Using MACE 0.3.16 with MACE-MPA-0, I determine which of 10 crystals that contain oxygen has an elastic constant C33 of 185.96 GPa, to within 6.00 GPa, by calculating one candidate after another.

Before starting, I collect the known formation energy of each candidate from earlier calculations in a table.

```
candidate,structure,formation energy (eV/atom)
La4Zr2SiO12,R-3,-3.438
Zn2GeO3,P3m1,-1.305
SrCaSb4O12,P-31m,-2.098
GaInO3,R3m,-1.457
RbKNb2O6,R3m,-2.561
MgHfB2O6,R-3,-3.015
LiRhO2,R-3m,-1.333
K3PtO2,P4_2/mnm,-1.089
Zn4SiGeO8,I-4,-1.936
Ba3Hf2SnO9,P4/mmm,-3.130
```

For crystals that contain oxygen, earlier results show the formation energy and the elastic constant C33 mostly moving in opposite directions: a higher formation energy, a lower elastic constant C33. I choose the candidates with this in mind.

I begin with La4Zr2SiO12 and obtain an elastic constant C33 of 207.15 GPa.

The value is above the target. I move to Ba3Hf2SnO9, whose formation energy is higher (-3.130 eV/atom), and obtain 279.43 GPa.

For Ba3Hf2SnO9, the value went the wrong way, contrary to the rule of thumb, so the formation energy does not decide everything. I go on. With the result above the target, I go to a higher formation energy and calculate Zn4SiGeO8 (-1.936 eV/atom). It gives 164.08 GPa.

Linear estimate from the last two results: the target at a formation energy near -2.162 eV/atom. The closest remaining candidate is SrCaSb4O12, with -2.098 eV/atom, and it yields 106.67 GPa.

With SrCaSb4O12, the value moved away from the target. This shows that the formation energy is not the only thing that counts. I continue. Since the result falls short of the target, I choose MgHfB2O6, with a lower formation energy of -3.015 eV/atom. It yields 180.09 GPa.

The result is close enough to 185.96 GPa, so this crystal is my answer.